Which of the crystals of space group Imm2 has the wanted effective hole mass

Here, 8 crystals of space group Imm2 are candidates, and the task is to find one whose effective hole mass is 0.19 mₑ, within 0.04 mₑ. Effective hole mass is calculated for each in turn with TASK in VASP 6.6.1. Structures used here come from an earlier relaxation with r2SCAN.

Values of the band gap from earlier calculations are collected below for all candidates.

```
candidate       band gap (eV)
ZnCdHgS3                1.848
Ga2Se2S                 2.638
Al2Se2S                 3.681
Ga2InSb3                0.462
ZnCdHgSe3               1.207
ZnCdHgTe3               1.136
Na2LiLu3Rh3Sb3          0.636
NaLi2Lu3Rh3Sb3          0.810
```

Guiding the choice here is a trend from earlier results for crystals of space group Imm2, in which a larger band gap mostly comes with a larger effective hole mass. The search begins with Al2Se2S, which gives 1.33 mₑ. Too high. Next comes ZnCdHgTe3, whose band gap is smaller at 1.136 eV, and it gives 0.19 mₑ. This matches the target of 0.19 mₑ within the tolerance, and after two runs the crystal sought has been found.